**A crystal with the wanted Young's modulus among crystals of space group Cmmm that contain nitrogen**

Among 10 crystals of space group Cmmm that contain nitrogen, I looked for one with a Young's modulus of 375 GPa, within 7 GPa, calculating one at a time with SevenNet-0 in SevenNet. From calculations done before, the formation energy of each candidate is as follows:

| candidate | formation energy (eV/atom) |
|---|---|
| Ti6CN5 | −1.663 |
| La2Sc4GaInN8 | −1.169 |
| YAl7N8 | −1.173 |
| Nb5MoN6 | −0.834 |
| YIn7N8 | −0.001 |
| ZrHf3N4 | −1.771 |
| Sc4GaInBi2N8 | −0.647 |
| Zr3HfN4 | −1.732 |
| Nb4CN3 | −0.860 |
| YSc7N8 | −1.912 |

The guide here was a trend from earlier results for crystals of space group Cmmm that contain nitrogen, in which a higher formation energy mostly comes with a lower Young's modulus.

I started with Ti6CN5, which gave 391 GPa.

To bring the value down, I chose YAl7N8, with a higher formation energy of −1.173 eV/atom, and it gave 371 GPa.

Since this is within the tolerance, this crystal is the answer, found after two runs.